### Finding the pressure at which GaAl3N4 (P3m1) reaches a target band gap

For GaAl3N4 (P3m1), the aim is to find the pressure at which the band gap comes to 3.215 eV, within 0.008 eV, using LDA calculations in CP2K 2026.2. All calculations start from structures relaxed earlier with PBE. Within this work, runs are possible at 0, 1.5, 3 and 4.5 GPa and at no other settings.

A first run is made at 0 GPa and gives 3.156 eV. Because the opening run already used the outermost setting and came out too low, the search could move in one direction only. The next run used 3 GPa, with the result 3.268 eV. The last two runs, joined by a straight line, place the target at about 1.6 GPa. At 1.5 GPa, the nearest setting to that, the result is 3.213 eV. The tolerance is satisfied at this point, which concludes the search.